**A formation energy to order: choosing from crystals that contain calcium**

Among 17 crystals that contain calcium, I looked for a formation energy of −1.0016 eV/atom to within 0.1000 eV/atom, calculating one candidate at a time with PBE in SIESTA 5.4.2.

Here is the mean nearest-neighbour distance of each candidate, as found in earlier calculations.

| candidate | mean nearest-neighbour distance (Å) |
|---|---|
| NaCaSiHO4 (P2_1) | 1.64 |
| Ca6As3Br2Cl (P31m) | 2.87 |
| Ca2TaSbO6 (P4/mmm) | 2.20 |
| BaCaBi2Sb2 (Cm) | 3.25 |
| CaSi2 (I4_1/amd) | 2.58 |
| Ca3P2O8 (R-3m) | 1.74 |
| Ca2RuO4 (I4/mmm) | 2.05 |
| Ca6As3BrCl2 (P31m) | 2.84 |
| CaZr2PbO6 (P4mm) | 2.14 |
| Ca2HfGeO6 (Fm-3m) | 2.10 |
| CaTiSb2S6 (R3) | 2.54 |
| CaZn2Ag (Heusler) | 2.91 |
| Ca2Sn (P6_3/mmc) | 3.29 |
| Sr3Ca4La (Im-3m) | 3.84 |
| Ca2MgMoO6 (I4/m) | 2.04 |
| Ca4Li2ZnCd (R-3m) | 3.25 |
| SrCaW2S6 (P4/mmm) | 2.55 |

Among crystals that contain calcium, earlier results suggest that a larger mean nearest-neighbour distance mostly goes with a higher formation energy. That gave me a way to choose.

The search opens with Ca2TaSbO6, whose formation energy turns out to be −2.2925 eV/atom. The value is too low, so the next candidate has a larger mean nearest-neighbour distance: CaZn2Ag, at 2.91 Å, giving −0.1591 eV/atom. A linear estimate points to a mean nearest-neighbour distance of roughly 2.63 Å. Among the remaining crystals, CaSi2 is closest at 2.58 Å, and its result is −0.3996 eV/atom. The result is above the target, so I picked CaTiSb2S6, whose mean nearest-neighbour distance is smaller at 2.54 Å. It gives −1.0097 eV/atom. With this, the search is over: this crystal is the one I was after.